The question here is which of 8 crystals of space group R-3m that contain nitrogen has a density of 2.619 g/cm³, within 0.200 g/cm³. We calculate the density one candidate at a time with HSE06 in VASP.

The table below gives the mean atomic mass of each candidate, which we know in advance.

```json
[
  {"candidate": "CaHfN2", "mean atomic mass (u)": 61.65},
  {"candidate": "ZnSnN2", "mean atomic mass (u)": 53.03},
  {"candidate": "ZnGeN2", "mean atomic mass (u)": 41.51},
  {"candidate": "HfZnN2", "mean atomic mass (u)": 67.97},
  {"candidate": "KN3", "mean atomic mass (u)": 20.28},
  {"candidate": "MgHfN2", "mean atomic mass (u)": 57.70},
  {"candidate": "ScGaN2", "mean atomic mass (u)": 35.67},
  {"candidate": "SrHfN2", "mean atomic mass (u)": 73.53}
]
```

For crystals of space group R-3m that contain nitrogen, earlier results suggest that a higher mean atomic mass mostly goes with a higher density. That tells us which candidate to try.

First up is ZnGeN2, with a density of 7.286 g/cm³. The result exceeds the target. The next choice, KN3, has a lower mean atomic mass of 20.28 u and gives 1.612 g/cm³. With the value below the target, ScGaN2 is tried next for its higher mean atomic mass of 35.67 u. The result is 5.719 g/cm³. Here is where the search stops. The rule that guided us, together with everything computed so far, puts the mean atomic mass we need somewhere between 20.28 u and 35.67 u, and none of the remaining candidates lies in that range. The nearest result came from KN3, with 1.612 g/cm³, compared with the target of 2.619 g/cm³.